### Selecting among sulfur-doped crystals by substitution energy

The search looks among 9 sulfur-doped crystals for one with a substitution energy of 3.11 eV, within 0.10 eV. Candidates are calculated one by one with SevenNet-l3i5 in SevenNet. For each candidate, the distance to the site's neighbours is known from earlier calculations:

| candidate | crystal structure | defect | mean distance to neighbours (Å) |
|---|---|---|---|
| Li3PO4 | Pmn2_1 | S-doped, cell of 32 atoms | 1.9891 |
| ScN | rock salt | S-doped, cell of 32 atoms | 2.4309 |
| TaWMoP3 | P3m1 | S-doped, cell of 24 atoms | 2.4836 |
| Ge3As4 | P31c | S-doped, cell of 28 atoms | 2.4582 |
| Si4GeSnN8 | Pm | S-doped, cell of 28 atoms | 2.2178 |
| CuI | zinc blende | S-doped, cell of 32 atoms | 2.2117 |
| Si3N4 | P6_3/m | S-doped, cell of 42 atoms | 2.1224 |
| InAlN2 | R3m | S-doped, cell of 28 atoms | 2.3619 |
| Zr4C3N | R-3m | S-doped, cell of 32 atoms | 2.5172 |

For sulfur-doped crystals, earlier results link the distance to the site's neighbours to the substitution energy: where the distance to the site's neighbours is larger, the substitution energy is mostly lower. The choice of candidates follows this. The first candidate is S-doped ScN, with a substitution energy of 0.79 eV. The result falls short of the target. S-doped CuI, whose distance to the site's neighbours is smaller at 2.2117 Å, follows and gives 0.06 eV. S-doped CuI goes against the rule of thumb and moves away from the target. Other factors than the distance to the site's neighbours play a part, and the search goes on. Since the value is below the target, S-doped Li3PO4 is chosen for its smaller distance to the site's neighbours of 1.9891 Å. Its result is 3.76 eV. This is too high, so a crystal with a larger distance to the site's neighbours is next: S-doped Si3N4, at 2.1224 Å. It gives 3.05 eV. The crystal matches the target of 3.11 eV. The search ends after four runs.